# Finding the biaxial strain in the (001) plane that gives HfTiGe2 (Amm2) a chosen mean nearest-neighbour distance

The question is which biaxial strain in the (001) plane brings the mean nearest-neighbour distance of HfTiGe2 (Amm2) to 2.7136 Å within 0.0040 Å. It is answered by runs with PBEsol in Quantum ESPRESSO. Runs are possible only at 0, +1, +2 and +3 %.

A first calculation at 0 % yields 2.6346 Å. So far the value is too low. It is known that stretching a crystal usually moves its atoms apart. This points to +2 % as the next setting. The result is 2.6855 Å.

The linear estimate from the last two runs is about +3.1 %. The next run uses the nearest available setting, +3 %, and gives 2.7115 Å. This matches the target of 2.7136 Å within the tolerance. The search stops here.